The band gap of KCl (rock salt) as a function of pressure

At what pressure is the band gap of KCl (rock salt) equal to 5.64 eV, within 0.04 eV? We settle this with PBEsol calculations in Quantum ESPRESSO. Only the settings 0, 2, 4 and 8 GPa can actually be computed here.

We start at 0 GPa and get 5.13 eV. We started at the edge of the range and landed too low. From here the search can only go one way, so we try 2 GPa. This gives 5.43 eV. A linear estimate from the last two points puts the target near 3.4 GPa, so we run at 4 GPa, the closest setting, and get 5.66 eV. This is within the tolerance, and no further runs are needed.